Calculations with PBEsol, performed in the unnamed plane-wave code, were used to establish at which thickness of a film with (11-20) faces the work function of ZrHfCO (R3m) came to 3.557 eV within a tolerance of 0.020 eV. Only the settings 4.9, 6.5, 8.1 and 9.7 Å were accessible to the calculations.

The search began at 8.1 Å, where the result was 3.344 eV. Being too low, the result called for a second run, since one run alone did not indicate the direction. At 6.5 Å, the value was 3.361 eV. Since the last step had not gone far enough, the next run was made beyond it, at 4.9 Å, yielding 3.565 eV. This value satisfied the tolerance set for the target, and the search finished after three runs in total.